Which of 10 films that contain lutetium has a surface energy of 0.42 J/m², within 0.03 J/m²? The surface energy is calculated for one candidate at a time with MACE-MPA-0 in MACE. Previous calculations supply the following values of mean nearest-neighbour distance:

| candidate | crystal structure | film | mean nearest-neighbour distance (Å) |
|---|---|---|---|
| LuBi(001) | rock salt | 12.3 Å | 3.06 |
| LuAlO3(11-20) | R3c | 10.5 Å | 1.92 |
| La2LuYO6(11-20) | P3m1 | 5.7 Å | 2.20 |
| LuNi2Ge2(100) | I4/mmm | 4.0 Å | 2.43 |
| LuNiSb(110) | half-Heusler | 4.4 Å | 2.56 |
| LuN(001) | rock salt | 7.0 Å | 2.30 |
| LuTiN2(110) | P4/mmm | 4.5 Å | 2.08 |
| LuAlNiRe(110) | F-43m | 4.4 Å | 2.55 |
| LuYO3(11-20) | P3m1 | 7.3 Å | 2.15 |
| LuAgSe2(001) | P2_12_12_1 | 20.1 Å | 2.68 |

For films that contain lutetium, previous calculations show a trend: as the mean nearest-neighbour distance rises, the surface energy mostly falls. A larger mean nearest-neighbour distance therefore suggests a lower surface energy.

First comes LuN(001), whose surface energy is 1.14 J/m². Too high. The next candidate should have a larger mean nearest-neighbour distance, so we take LuBi(001) (3.06 Å). Its result is 0.42 J/m². With a value this close to the target of 0.42 J/m², this crystal is the answer, found after two runs.